This section identifies which of 12 crystals that contain caesium reaches a Debye temperature of 195 K to within 10 K. Each candidate is calculated in turn with PBEsol in VASP 6.6.1. Earlier calculations give the mean nearest-neighbour distance for every candidate, as listed in the following table.

```
candidate,mean nearest-neighbour distance (Å)
CsRb3Br4 (Pm-3m),3.48
Cs2IBrO6 (Cm),2.04
CsYSe2 (R-3m),3.04
CsNbO3 (cubic perovskite),2.22
Cs2PdF6 (Fm-3m),2.20
CsKI2 (P4/mmm),3.70
CsBe4P3 (P4/mmm),2.35
Cs2Pt3S4 (Fmmm),2.64
Cs2ReCl6 (Fm-3m),2.64
Cs3RbF4 (Pm-3m),2.94
Cs2NaYCl6 (Fm-3m),2.85
Cs3NaI4 (Pm-3m),3.73
```

Among crystals that contain caesium, a larger mean nearest-neighbour distance mostly goes with a lower Debye temperature, according to earlier results. The search uses this trend. The first candidate is Cs3NaI4, with a calculated Debye temperature of 101 K. This is below the target, so a crystal with a smaller mean nearest-neighbour distance is next: CsRb3Br4, with 3.48 Å. It gives 131 K. A straight line through the last two results puts the target at a mean nearest-neighbour distance of about 2.95 Å. Of the remaining candidates, Cs3RbF4 comes nearest (2.94 Å), and it gives 180 K. From the last two results, a linear estimate suggests a mean nearest-neighbour distance of about 2.77 Å. Among the remaining crystals, Cs2NaYCl6 (2.85 Å) is closest, and its value is 199 K. This crystal is therefore the one sought, found after four runs.